### A crystal with the wanted volume per atom among crystals of the CsCl type

Goal: find which of 11 crystals of the CsCl type has a volume per atom of 34.39 Å³, within 1.00 Å³. We calculate the volume per atom one candidate at a time with PBE+D3(BJ) in the unnamed code.

Known beforehand for all candidates, the mean atomic mass is:

```
candidate,mean atomic mass (u)
PN,22
CsBr,106
ZnCu,64
GaCo,64
RbBr,83
TiAl,37
TlBr,142
CsCl,84
FeCo,57
TlCl,120
AlRu,64
```

The choice follows a trend from earlier results: in crystals of the CsCl type, the mean atomic mass and volume per atom mostly rise together, so a higher mean atomic mass points to a larger volume per atom.

PN goes first, with a volume per atom of 9.23 Å³. Too low. We pick CsBr with a higher mean atomic mass of 106 u and obtain 39.83 Å³. A straight line through the last two results puts the target at a mean atomic mass of about 91 u. Of the candidates left, CsCl comes nearest (84 u) and gives 35.04 Å³. That matches 34.39 Å³, and the search ends with this crystal after three runs.